# Which of the crystals of space group P-62m reaches the wanted basal-plane product of resistivity and mean free path?

This page follows a search among 10 crystals of space group P-62m for a basal-plane product of resistivity and mean free path of 14.769 ×10⁻¹⁶ Ω m², within 0.600 ×10⁻¹⁶ Ω m². Each candidate gets its own PBE calculation in VASP. Previous calculations supply the volume per atom for all candidates. We list them here.

| candidate | volume per atom (Å³) |
|---|---|
| Ta2VN3 | 11.0 |
| Li5Mg | 20.2 |
| Ti5Al | 16.9 |
| Ru5Re | 13.9 |
| TaC | 12.2 |
| Li5Zn | 17.4 |
| Ta2NbN3 | 11.5 |
| LiZn5 | 14.6 |
| LiMg5 | 22.2 |
| TiAl5 | 16.5 |

Earlier results for crystals of space group P-62m suggest a rule of thumb. If the volume per atom is larger, the basal-plane product of resistivity and mean free path is mostly smaller, and this steers the search.

First comes LiMg5, with a result of 13.310 ×10⁻¹⁶ Ω m².

This is too low, so we move to a crystal with a smaller volume per atom: Li5Mg, with 20.2 Å³. It gives 11.597 ×10⁻¹⁶ Ω m².

The result for Li5Mg moves away from the target, against the rule of thumb, so the volume per atom does not decide everything. We need a higher result, so we take Li5Zn, with a smaller volume per atom of 17.4 Å³. The calculation gives 12.153 ×10⁻¹⁶ Ω m².

The value falls short, and TiAl5 (volume per atom 16.5 Å³, which is smaller) comes next, giving 14.400 ×10⁻¹⁶ Ω m².

The search therefore ends with this crystal as the one we are looking for.